For SiC (zinc blende), the aim is to locate the biaxial strain in the (001) plane at which the mean nearest-neighbour distance equals 1.8786 Å within 0.0010 Å. The runs below were done with MEAM in LAMMPS 22 Jul 2025. For this question the available runs cover -3.6, -2.4, -1.2 and 0 % only.

The first run, at 0 %, gives 1.8877 Å. So far the result is too high. It is known that stretching a crystal usually moves its atoms apart, so -2.4 % is the natural next step, and it gives 1.8692 Å. A linear estimate from the last two results puts the target near -1.2 %, so the next run is at -1.2 %, the closest setting available, and gives 1.8783 Å. This result lies within the tolerance, and the search ends.

All runs from the steps above are collected in the table below, kept in the order in which they were done.

```
strain (%)	mean nearest-neighbour distance (Å)
0	1.8877
-2.4	1.8692
-1.2	1.8783
```